Shear modulus of crystals of four elements: search for a set value

Question: which of the 13 crystals of four elements has a shear modulus of 24.93 GPa, within 1.00 GPa? The shear modulus is calculated with SevenNet-l3i5 in SevenNet, one candidate at a time. Values of mean nearest-neighbour distance from earlier calculations are as follows.

```
candidate   structure  mean nearest-neighbour distance (Å)
CoNiRuSi6        I4mm                                2.336
Ti2Al8NiCu     P4/mmm                                2.568
AlTlSeS           R3m                                2.680
In5Sb2As2P       Imm2                                2.688
CoNi2SO6           R3                                1.806
MgCd2Hg3S6       P3m1                                2.556
GeSnTeSe          R3m                                2.863
BaSr3Cl4F4       I4mm                                2.740
GaInTeSe         P2/m                                2.853
RbLaSn2S6      P4/mmm                                2.727
Ga2CdGeN4         I-4                                1.966
K2Ge2CS          P3m1                                2.536
LiNbSO           Imm2                                2.130
```

Trend for crystals of four elements from earlier results: larger mean nearest-neighbour distance, mostly lower shear modulus. The candidates are chosen accordingly.

For GeSnTeSe, the first candidate, the shear modulus is 14.57 GPa.

Below the target, so the choice moves to a smaller mean nearest-neighbour distance. AlTlSeS (2.680 Å) gives 20.78 GPa.

The linear estimate for the mean nearest-neighbour distance is about 2.558 Å, and of the remaining candidates MgCd2Hg3S6 comes nearest, with 2.556 Å. It gives 14.90 GPa.

The result for MgCd2Hg3S6 moved away from the target, against the rule of thumb. So mean nearest-neighbour distance is not all that counts. The search continues. Since the last result is too low, the next candidate has a smaller mean nearest-neighbour distance: CoNiRuSi6, at 2.336 Å, giving 31.58 GPa.

A straight line through the last two results puts the target at a mean nearest-neighbour distance of about 2.424 Å. Nearest among those left: K2Ge2CS (2.536 Å), which gives 24.83 GPa.

This crystal is the one sought, and the search ends.